Screen of crystals of space group P3m1 that contain arsenic by Debye temperature

For 14 crystals of space group P3m1 that contain arsenic, the question is which one has a Debye temperature of 356.18 K, give or take 5.00 K. The Debye temperature of each candidate is calculated in turn with MACE-MPA-0 in MACE 0.3.16. For each candidate, the table gives the mean atomic mass, which is known beforehand.

<table>
<tr><th>candidate</th><th>mean atomic mass (u)</th></tr>
<tr><td>Ga3AsPN</td><td>55</td></tr>
<tr><td>Al3AsPN</td><td>33</td></tr>
<tr><td>InBAsN</td><td>54</td></tr>
<tr><td>Al4Ga2As5P</td><td>54</td></tr>
<tr><td>Ga3AsP2</td><td>58</td></tr>
<tr><td>CaZn2SbAs</td><td>74</td></tr>
<tr><td>Al2GaB3As6</td><td>50</td></tr>
<tr><td>AlGa5Sb3As3</td><td>80</td></tr>
<tr><td>In3SbAs2</td><td>103</td></tr>
<tr><td>AlGa5BiAs5</td><td>80</td></tr>
<tr><td>Ga3SbAs2</td><td>80</td></tr>
<tr><td>AlGaSbAs</td><td>73</td></tr>
<tr><td>AlGa5As5P</td><td>65</td></tr>
<tr><td>YAlAsN</td><td>51</td></tr>
</table>

Earlier results for crystals of space group P3m1 that contain arsenic show that those with a higher mean atomic mass mostly have a lower Debye temperature. This guides the choice of candidates. Starting with CaZn2SbAs, the calculation gives 234.01 K. Too low. The search turns to Al3AsPN, whose mean atomic mass of 33 u is lower, and finds 420.26 K. Drawing a straight line through the last two points, the target lies near a mean atomic mass of 47 u. The closest candidate left is Al2GaB3As6, at 50 u, with a result of 353.64 K. This is the crystal that was looked for, so the search ends here.